We want the strain along [001] under uniaxial stress at which Ni2Pd2Si3Ge (Pm) has a transverse strain of 0.67 %, give or take 0.06 %. The runs below use MACE-MPA-0 in MACE 0.3.16. The settings available are -1.5, -0.75, +0.75 and +1.5 %. No other values can be run.

Starting at -0.75 %, the run gives 0.31 %. The value so far is too low. Since a crystal that is stretched in one direction usually shrinks across it, the next setting to try is -1.5 %, and that gives 0.63 %. That is within the tolerance, so the search stops here.